Among 12 crystals of four elements, the one with a band gap of 0.869 eV, within 0.070 eV, is sought. The band gap is calculated for one candidate at a time, with WC in FLEUR. A separate method, r2SCAN, was used earlier to relax the structures. The table below gives the known mean atomic mass of every candidate.

\begin{tabular}{lrr}
\hline
candidate & structure & mean atomic mass (u) \\
\hline
Ba2InBiO6 & P4/mmm & 69.45 \\
Li2YSbTe4 & P2/m & 91.87 \\
CoNiPt2Ge4 & Pm & 99.79 \\
Ga2In2Te3Se & Fmm2 & 103.86 \\
GeSb2Te2Se2 & R-3m & 104.18 \\
SnPbSeS & P4/mmm & 109.24 \\
CaZr2PbO6 & Cmmm & 52.57 \\
NaLiY2S4 & P-1 & 42.00 \\
BeCd3SeS3 & R3m & 65.17 \\
YSc2InN4 & Cmmm & 43.71 \\
V3Cu2TeS6 & P-62m & 49.99 \\
Ti2PdPtGe2 & P-4m2 & 90.42 \\
\hline
\end{tabular}

It has been found for crystals of four elements that, where the mean atomic mass is higher, the band gap is mostly smaller. This guides the search.

A first calculation is made for CaZr2PbO6. It gives 2.879 eV. The value is too high. The next candidate, SnPbSeS, has a higher mean atomic mass (109.24 u). For it, 0.000 eV is obtained. A straight line through the last two results puts the target at a mean atomic mass of about 92.13 u. Of the crystals left, Li2YSbTe4 comes nearest, with 91.87 u. It gives 0.852 eV. This crystal is accordingly the one looked for, and no further crystals are examined.